## A screen of crystals that contain aluminium by maximum zone-centre phonon frequency without LO shift

Among 9 crystals that contain aluminium, one was sought with a maximum zone-centre phonon frequency without LO shift of 335.32 cm⁻¹, within 10.00 cm⁻¹. The MACE-MPA-0 calculations, run in MACE, took one candidate at a time. The table below shows the volume per atom for every candidate, taken from earlier calculations.

| candidate | volume per atom (Å³) |
|---|---|
| AlIn3O6 (R3) | 11.90 |
| Al2Mo2CN3 (P3m1) | 9.77 |
| LaTiAlGeO6 (F-43m) | 11.32 |
| AlGa2InBi3As (Cm) | 31.87 |
| Ti2AlCu (Pmmm) | 15.25 |
| ZnAlCuP2 (Pmmm) | 18.54 |
| ScAl2InN4 (Pm) | 12.74 |
| Al3Ni (I4/mmm) | 13.95 |
| AlNiRh (P3m1) | 13.04 |

This rule held for crystals that contain aluminium in earlier results: those with a larger volume per atom mostly had a lower maximum zone-centre phonon frequency without LO shift. It shaped the order of the search.

The first candidate was LaTiAlGeO6, with a maximum zone-centre phonon frequency without LO shift of 798.40 cm⁻¹. With the result too high, the next pick was AlGa2InBi3As, whose volume per atom was larger at 31.87 Å³. It gave 255.13 cm⁻¹. The result fell short, so a crystal with a smaller volume per atom came next. ZnAlCuP2, at 18.54 Å³, gave 330.36 cm⁻¹. With that result, the search had found its crystal after three runs.